# Search among crystals that contain nickel for a crystal with the wanted density of states near the Fermi level

We search 10 crystals that contain nickel for a density of states near the Fermi level of 0.94 states/eV per atom, within 0.03 states/eV per atom, running PBEsol in Quantum ESPRESSO 7.5 on a single candidate at each step. From earlier calculations, the mean nearest-neighbour distance of every candidate is already known:

| candidate | structure | mean nearest-neighbour distance (Å) |
|---|---|---|
| Ni3Pt3Si2Ge | I-4m2 | 2.373 |
| Ni3Pd3Si2Ge | Pm | 2.343 |
| Fe4Co3Ni | P4/mmm | 2.422 |
| CoNiSi4 | R-3m | 2.279 |
| La2Ni3 | Cmce | 2.643 |
| Al2CoNi | P2_1 | 2.377 |
| MgNi2Sn | Heusler | 2.637 |
| Co3NiSi4 | R3 | 2.304 |
| NiPt | WC type | 2.603 |
| Co3Ni2 | C2/m | 2.429 |

The choice follows a trend in earlier results for crystals that contain nickel: where the mean nearest-neighbour distance is larger, the density of states near the Fermi level is mostly higher as well.

The first candidate is Ni3Pd3Si2Ge, with a density of states near the Fermi level of 0.25 states/eV per atom. Too low, so we turn to NiPt, whose mean nearest-neighbour distance of 2.603 Å is larger. It gives 1.70 states/eV per atom. We next calculate Co3Ni2, whose mean nearest-neighbour distance of 2.429 Å lies nearest to the estimate of about 2.467 Å from a straight line through the last two results. It gives 0.95 states/eV per atom. The search therefore ends with this crystal as the one sought.